A target formation energy of -0.184 eV/atom, with a tolerance of 0.009 eV/atom, is set for Bi4Sb2Te9 (single layer). The required share of Te replaced by S is located by calculations with PBEsol in VASP. Only the settings 0, 33.3, 55.6, 77.8 and 100 % are available for runs.

The initial calculation is performed at 100 % and yields -0.324 eV/atom. 55.6 % was chosen next and gave -0.209 eV/atom. It was selected because the first run, made at an extreme setting, gave a value that was too low, which leaves only the settings on one side. The direction of the last step was correct, though not sufficient. At 33.3 %, further along, -0.181 eV/atom is obtained. The tolerance is met, and the search is concluded after three runs. Interpolation between the runs places exactly -0.184 eV/atom at about 35.7 %.

A complete list of the runs, in the order in which they were carried out, is given below.

| share replaced (%) | formation energy (eV/atom) |
|---|---|
| 100 | -0.324 |
| 55.6 | -0.209 |
| 33.3 | -0.181 |